## Setting the volume per atom of NbAsP (Cm) by varying the share of Nb replaced by Ta

We seek the share of Nb replaced by Ta at which NbAsP (Cm) has a volume per atom of 17.19 Å³. A deviation of 0.01 Å³ is accepted. The volume per atom is calculated with PBE, using CP2K. The choice of setting is limited. A run can be made at 0, 25, 50, 75 and 100 % only.

We begin at 50 %. The result is 17.30 Å³. This is too high. One run does not show which way to go. A second run is therefore made at 100 %. It gives 17.19 Å³. That value falls within the tolerance, and the search stops here.